Which of the crystals of space group Pc comes closest to the wanted formation energy

The goal is a formation energy of -0.66 eV/atom, within 0.08 eV/atom, among 13 crystals of space group Pc. The candidates are calculated one by one with PBEsol in VASP 6.6.1.

Earlier calculations already give the volume per atom of each candidate, as listed in the table below.

```
candidate	volume per atom (Å³)
VWO4	10.351
ZrWN2O2	10.885
Na2AlGaO4	12.812
GeSeS	25.174
In4As3P	27.518
PdPtBr4	26.704
Nb4SbAsP2	17.233
ZnAg2SiS4	20.194
Ag4TeSe	20.664
Zn2SiGeN4	10.790
Ti3MoN2	12.117
Na2BeSiO4	10.763
ZrHfSe4	22.495
```

To pick candidates, we rely on what earlier results for crystals of space group Pc show: those with a larger volume per atom mostly also have a higher formation energy. The search begins with Ti3MoN2, at -1.24 eV/atom. Below target. A candidate with a larger volume per atom is taken: Nb4SbAsP2, volume per atom = 17.233 Å³, giving -0.72 eV/atom. This crystal therefore fulfils the search, which ends after two runs.